## Share of P replaced by As required for a target transverse speed of sound in GaP (zinc blende)

The share of P replaced by As at which the transverse speed of sound of GaP (zinc blende) reaches 2.77 km/s, within 0.03 km/s, is sought by calculations with PET-OMAD-S in UPET. Runs are restricted to 0, 25, 50, 75 and 100 %.

The first run, at 25 %, gives 3.06 km/s. The value exceeds the target. Since the direction is not known from a single run, a second run is made at 75 %, giving 2.77 km/s. This lies within the tolerance of the target, and the search is stopped here.